This section determines, by LAK calculations in VASP, the pressure for which the band gap of ZrGeO4 (I4_1/a) is 4.824 eV, within 0.020 eV. Structural relaxation preceded these calculations and was performed with PBEsol. Calculations can be carried out only at the following settings: 0, 5, 10 and 15 GPa.

The search begins at 15 GPa, where the result is 5.144 eV. At the limit of the range the value obtained was higher than required. The search therefore moves inward to 5 GPa, for which the calculation gives 4.937 eV. The straight line through the two most recent points crosses the target at about -0.5 GPa. A run at 0 GPa, the nearest available setting, gives 4.814 eV. This satisfies the tolerance. In total the search comprised three runs.